Our task is to find the pressure at which YSc4GaN6 (P4mm) has a density of 5.27 g/cm³, within 0.01 g/cm³. We shall do this by running PBEsol calculations in VASP. Only the following settings are available for the runs: 0, 3, 6 and 9 GPa.

Our first calculation is at 6 GPa. The result is 5.20 g/cm³. With the value currently too low, we can use the fact that pressure raises the density. This points us to 9 GPa, which gives 5.27 g/cm³. This is within the tolerance, so the search ends here.